### Searching crystals that contain gallium for a target Young's modulus

This record asks which of 11 crystals that contain gallium has a Young's modulus of 241.1 GPa, to within 8.0 GPa. The Young's modulus is calculated for one candidate at a time with MACE-MPA-0 in MACE.

Values of volume per atom from earlier calculations are listed for every candidate below.

```
candidate             volume per atom (Å³)
GaIn5SbAs4P (Pm)                     29.21
Gd2Al4Ga4Co (P4/mmm)                 18.33
Ga3In2N5 (R-3m)                      10.98
LuGaO3 (R3c)                         11.58
GaCuBS4 (I-4)                        17.82
Ga6Sb5As (Cm)                        28.79
GaIn3SbAs3 (Amm2)                    29.93
Al6GaBAs8 (P3m1)                     22.47
ScAlGa2In4O12 (P1)                   12.63
AlGaB2N4 (Cm)                         8.40
AlGaIn2Sb3As (Amm2)                  31.44
```

Among crystals that contain gallium, a larger volume per atom has mostly gone with a lower Young's modulus in earlier results. The search used this as a guide.

Starting with AlGaIn2Sb3As, the calculated Young's modulus is 55.4 GPa.

To bring the value up, a candidate with a smaller volume per atom is needed. ScAlGa2In4O12, whose volume per atom is 12.63 Å³, gives 71.9 GPa.

The value is below the target, so AlGaB2N4 is chosen for its smaller volume per atom of 8.40 Å³. Its result is 328.1 GPa.

On a linear estimate the target corresponds to a volume per atom of about 9.84 Å³. Among those left, Ga3In2N5 lies closest with 10.98 Å³. Its result is 245.2 GPa.

The result lies within the tolerance, which makes this the crystal being looked for.